The aim is to find which of 13 crystals that contain tin has an effective electron mass of 0.25 mₑ, within 0.02 mₑ. The effective electron mass is calculated for one candidate at a time with LDA+U in SIESTA.

Earlier calculations provide the minimum direct gap of all candidates. They are collected in the table below.

<table>
<tr><th>candidate</th><th>structure</th><th>minimum direct gap (eV)</th></tr>
<tr><td>Ba2TiSnO6</td><td>Amm2</td><td>2.2</td></tr>
<tr><td>HfMn2SnO6</td><td>R3</td><td>2.1</td></tr>
<tr><td>SiGeSn2O8</td><td>Cmm2</td><td>1.2</td></tr>
<tr><td>Ca3Ti2SnO9</td><td>Cmmm</td><td>3.1</td></tr>
<tr><td>TiSnPb2O6</td><td>Amm2</td><td>2.1</td></tr>
<tr><td>TiSnPb2O6</td><td>Fm-3m</td><td>2.6</td></tr>
<tr><td>HfGeSn2O8</td><td>Cmm2</td><td>1.6</td></tr>
<tr><td>Sr2ZrSnO6</td><td>I4/m</td><td>4.0</td></tr>
<tr><td>Ti2SnPb3O9</td><td>P4mm</td><td>2.2</td></tr>
<tr><td>Ba3ZrSn2O9</td><td>Cmmm</td><td>2.4</td></tr>
<tr><td>SnSiO4</td><td>P6_3mc</td><td>2.8</td></tr>
<tr><td>TiSn2Pb3O9</td><td>Pm</td><td>2.1</td></tr>
<tr><td>Si3SnO8</td><td>Immm</td><td>3.5</td></tr>
</table>

Among crystals that contain tin, a larger minimum direct gap has mostly gone with a larger effective electron mass in earlier results. The choice of candidates follows this trend. The search starts with Ba3ZrSn2O9, which gives 0.31 mₑ. Since the value is above the target, a crystal with a smaller minimum direct gap is chosen next. This is Ba2TiSnO6 (2.2 eV), which gives 0.31 mₑ. The result is too high, so the next candidate has a smaller minimum direct gap: HfMn2SnO6, at 2.1 eV. It gives 0.35 mₑ. The rule of thumb fails for HfMn2SnO6, whose result lies further from the target. The minimum direct gap is thus not decisive on its own, and further candidates are calculated. Since the value is above the target, a crystal with a smaller minimum direct gap is chosen next. This is HfGeSn2O8 (1.6 eV), which gives 0.26 mₑ. This crystal meets the target, which ends the search.